Objective: identify which of 12 crystals of space group P4mm that contain oxygen has an electronic permittivity of 6.42, within 0.08. The electronic permittivity is calculated for one candidate at a time with PBEsol in VASP 6.6.1. Earlier calculations give the following values of minimum direct gap for the candidates.

```
candidate   minimum direct gap (eV)
SrHfO3                         3.98
SnPbO3                         2.15
HfSnO3                         1.99
SrZrO3                         3.62
PbZrO3                         2.58
Mg2ZnCdO4                      2.09
PbTiO3                         2.18
SrTiSnPbO6                     2.61
TiGeO3                         2.59
CsNbO3                         2.61
NaTi2BiO6                      2.39
SrTiO3                         2.24
```

The choice is guided by earlier results for crystals of space group P4mm that contain oxygen: in these, the electronic permittivity is mostly lower where the minimum direct gap is larger.

Starting with SnPbO3, the calculation yields an electronic permittivity of 5.92. The value is too low. HfSnO3, with its smaller minimum direct gap of 1.99 eV, is calculated next and yields 6.41. This crystal meets the criterion, which concludes the search.